Finding the share of Nb replaced by Mo that gives Ta2Nb3WC3N3 (P31m) a chosen density

Using r2SCAN in VASP, we look for the share of Nb replaced by Mo at which Ta2Nb3WC3N3 (P31m) reaches a density of 11.98 g/cm³, allowing a deviation of 0.03 g/cm³. It is worth keeping in mind that the runs are limited to a fixed set of settings, namely 0, 33.3, 66.7 and 100 %.

At 0 %, the starting point, the result is 11.62 g/cm³. Since the first run, made at the end of the range, gave a value that was too low, every setting that could raise it lies on the same side. We take 66.7 % next and find 12.00 g/cm³. This result is close enough to the target of 11.98 g/cm³, and the search stops after two runs. Between the runs, an interpolation places the exact value of 11.98 g/cm³ at about 63.2 %.